## The Debye temperature across crystals with the rock-salt structure that contain nitrogen and how to locate a target value

Which of these 11 crystals with the rock-salt structure that contain nitrogen has a Debye temperature of 827.2 K, within 20.0 K? We calculate the Debye temperature with SevenNet-l3i5 in SevenNet 0.13.0, one candidate at a time. For every candidate we already know the mean atomic mass, as the following table shows.

```
candidate  mean atomic mass (u)
LaN                          76
TiN                          31
AlN                          20
LuN                          94
GaN                          42
HfN                          96
VN                           32
ScN                          29
TmN                          91
ZrN                          53
InN                          64
```

Earlier results for crystals with the rock-salt structure that contain nitrogen suggest a trend: a higher mean atomic mass usually comes with a lower Debye temperature. The choice of candidates follows this trend.

Our first calculation is for LuN, with a result of 456.2 K. Since we are below the target, we move to a lower mean atomic mass. The candidate is GaN (42 u), and it gives 584.5 K. To bring the result up, we pick a crystal with a lower mean atomic mass, namely AlN at 20 u. The calculation gives 1069.3 K. The linear estimate gives a mean atomic mass of about 31 u. The nearest candidate left is TiN, whose mean atomic mass is 31 u, and its result is 800.1 K. A straight line through the last two results puts the target at a mean atomic mass of about 30 u. Of the candidates left, ScN comes nearest, with 29 u, and it gives 837.9 K. So this crystal fits the target within the tolerance, and we stop here.